Out of 9 crystals that contain nitrogen, the aim was to find one with an effective electron mass of 0.38 mₑ, allowing 0.03 mₑ. Candidates were calculated one after another with r2SCAN in the unnamed code. Before the search, we gathered the minimum direct gap of each candidate from earlier calculations:

```
candidate           minimum direct gap (eV)
Sc2Al2InN5 (R3m)                        2.1
YIn4N5 (C2/m)                           1.0
ScAl2InN4 (P-42m)                       3.0
ZnBeGe2N4 (I-4)                         2.9
Al2GaInN4 (Pm)                          2.1
Y2Sc5AlN8 (P4/mmm)                      0.5
ScN (zinc blende)                       2.8
LiCSN (R3m)                             5.3
ScAl2In3N6 (P31m)                       1.7
```

Earlier data on crystals that contain nitrogen showed a larger minimum direct gap mostly paired with a larger effective electron mass. The next candidate was chosen with this in mind.

Starting with Al2GaInN4, we found an effective electron mass of 0.21 mₑ. The last value fell short of the target, so ZnBeGe2N4, with its larger minimum direct gap of 2.9 eV, was calculated next, giving 0.26 mₑ. Treating the last two results as lying on a straight line suggested a minimum direct gap of about 4.8 eV, so LiCSN, with 5.3 eV, was calculated next, yielding 1.23 mₑ. The linear estimate from the last two runs was a minimum direct gap of about 3.2 eV. Among the crystals left, ScAl2InN4, at 3.0 eV, was nearest, and its calculation gave 0.28 mₑ. After four runs, the search was stopped. The results gathered and the guiding rule placed the minimum direct gap of the wanted crystal between 3.0 eV and 5.3 eV, but no remaining candidate had a value there. Of the crystals computed, ScAl2InN4 came closest, with 0.28 mₑ.